## Tuning the band gap of AlInAs2 (P3m1) through the strain along [0001] under uniaxial stress

The question was what strain along [0001] under uniaxial stress brings the band gap of AlInAs2 (P3m1) to 0.312 eV, give or take 0.020 eV. I searched for the answer with optB88-vdW in SIESTA 5.4.2. All structures had been relaxed with PBEsol first, and I used them as they were. Of all the settings, only 0, +1.2, +2.4 and +3.6 % are open to me for runs.

The first calculation was at 0 %. It came out at 0.544 eV. The value from my first run was too high, and that run had used the last setting available in that direction. That left one side only, so I tried +2.4 % and got 0.312 eV. Close enough to the target, so I stopped here.